Calculations with PET-MAD-S 1.6+D3(BJ) in UPET were run to find the biaxial strain in the (10-10) plane that brings the volume per atom of Hf8O13 (R-3) to 13.81 Å³, within 0.02 Å³. At present, runs can be set up at -1.6, -0.8, 0, +0.8 and +1.6 % only.

Starting at 0 %, the calculation yields 13.99 Å³.

Because stretching a crystal usually gives it more volume, a value that is too high calls for a move toward -1.6 %. The run there gives 13.80 Å³. That is close enough to 13.81 Å³, so the search stops after two runs.